**Which of the films that contain tin has the wanted ionisation energy**

Which of 8 films that contain tin has an ionisation energy of 4.942 eV, within 0.090 eV? The ionisation energy is calculated for one candidate at a time with HSE06@PBE in GPAW. Before these calculations, the structures had been relaxed with PBEsol, which is a different method.

From earlier calculations, the band gap of every candidate is already known:

| candidate | crystal structure | film | band gap (eV) |
|---|---|---|---|
| Ge3Sn2O10(001) | – | 7 Å, Sn at the surface | 1.855 |
| Ge2SnC3(010) | Imm2 | 10.0 Å, H-capped | 2.779 |
| Ge4SnTe3Se2(010) | Cm | 6.2 Å | 0.806 |
| HfSnO4(010) | P2_1/m | 6.9 Å | 4.437 |
| Be5Sn5Sb4P6(110) | – | 10 Å, Sb at the surface | 0.857 |
| Ba2SnO4(001) | I4/mmm | 6.6 Å | 3.746 |
| Ge2SnPb3Te6(110) | – | 10 Å, Ge at the surface | 0.642 |
| Si4GeSn(010) | Imm2 | 8.0 Å, H-capped | 1.518 |

To decide which candidate to try, we use what is known about films that contain tin. Earlier results show that those with a larger band gap mostly have a higher ionisation energy.

1. Candidate 1 is HfSnO4(010), with a calculated ionisation energy of 8.069 eV.
2. Too high. Following the rule of thumb, we pick Be5Sn5Sb4P6(110), with a smaller band gap of 0.857 eV. The result is 4.785 eV.
3. The result is below the target. The next choice is a crystal with a larger band gap: Si4GeSn(010), at 1.518 eV. It gives 4.822 eV.
4. From the last two results, a straight line points to a band gap near 3.662 eV. Ba2SnO4(001) is nearest among those left, with 3.746 eV, and gives 4.890 eV.

This matches the target of 4.942 eV within the tolerance, so this crystal is the one we are looking for.